The task here is to find the biaxial strain in its plane at which the minimum direct gap of NbAlAs2Br2 (single layer) comes to 0.72 eV, within 0.01 eV. We answer it by calculation with PBEsol in GPAW. Only a discrete set of settings can be examined here, namely -1.6, -0.8, 0, +0.8 and +1.6 %.

At 0 %, the starting point, the result is 0.75 eV. The value is too high. Since one run alone does not show which way to go, we make a second at +1.6 %, which gives 0.80 eV. A linear estimate from the last two runs places the target near −0.96 %. We take the nearest available setting, −0.8 %, and obtain 0.72 eV. That is within the tolerance, and the search stops here.

For reference, the runs are gathered below in the sequence in which they were performed.

\begin{tabular}{lr}
\hline
strain (\%) & minimum direct gap (eV) \\
\hline
0 & 0.75 \\
1.6 & 0.80 \\
-0.8 & 0.72 \\
\hline
\end{tabular}